Search over strain along [001] under uniaxial stress for a target volume per atom of ZrMoTe2Se2 (Cm)

Wanted is the strain along [001] under uniaxial stress at which the volume per atom of ZrMoTe2Se2 (Cm) comes to 24.13 Å³, give or take 0.02 Å³. The answer comes from calculations with PBE+D3(BJ) in VASP. Runs are possible only at -1, 0, +1 and +2 %.

A first calculation at 0 % yields 24.01 Å³.

So far the value is too low. It is known that stretching a crystal usually gives it more volume. This points to +2 % as the next setting. The result is 24.22 Å³.

By a straight line through the last two results, the target lies at about +1.1 %. The nearest setting available is +1 %. There the result is 24.12 Å³.

The result is close enough to the target. No further runs are needed.